On the pressure required for a given minimum direct gap of HC2 (P2_1/c)

For HC2 (P2_1/c), the pressure is sought at which the minimum direct gap comes to 2.41 eV, within 0.01 eV. Each run is a calculation with rev-vdW-DF2 in VASP. These calculations start from structures that had already been relaxed with r2SCAN+D3(BJ). The set of settings at which calculations were possible is limited to 0, 1, 2 and 3 GPa.

Calculated at 0 GPa, the value is 2.49 eV.

A value that is too high at an extreme setting leaves only one direction open. Accordingly, 1 GPa was examined next, and it gave 2.41 eV.

The result is therefore within the tolerance, and the search concludes.